The question is which of 10 crystals that contain magnesium has a volume per atom equal to 14.442 Å³ to within 0.600 Å³. Candidates are calculated one after another with r2SCAN, using the unnamed code.

Candidates and their known mean atomic mass:

| candidate | structure | mean atomic mass (u) |
|---|---|---|
| MgO | Pm-3n | 20.15 |
| MgAl | Pmma | 25.64 |
| MgZn2 | cubic Laves | 51.69 |
| Mg2CdHg2Te5 | Imm2 | 120.02 |
| MgCd3O4 | Cm | 53.19 |
| MgBe2P2 | P-3m1 | 20.86 |
| MgTi | R-3m | 36.09 |
| MgZnCdO3 | Cm | 41.68 |
| Mg6Sb3As | R-3m | 58.60 |
| MgZn3O4 | Pm-3m | 35.56 |

Earlier results for crystals that contain magnesium show that those with a higher mean atomic mass mostly have a larger volume per atom. This guides the choice of candidates.

For MgCd3O4, the first crystal calculated, the volume per atom comes out as 15.086 Å³. The value is too high. MgZn2, with its lower mean atomic mass of 51.69 u, is calculated next and yields 16.049 Å³. Contrary to the guiding assumption, MgZn2 gives a value further from the target. Mean atomic mass alone does not account for the result. Further candidates are calculated. Since the value exceeds the target, the search moves to a lower mean atomic mass. MgTi, at 36.09 u, gives 19.079 Å³. For MgTi, the deviation from the target increased, against the expected tendency. This shows that mean atomic mass is not the only factor. The search proceeds. To lower the result, MgBe2P2 is chosen, whose mean atomic mass is lower (20.86 u). Its value is 14.269 Å³. This crystal meets the criterion, which concludes the search.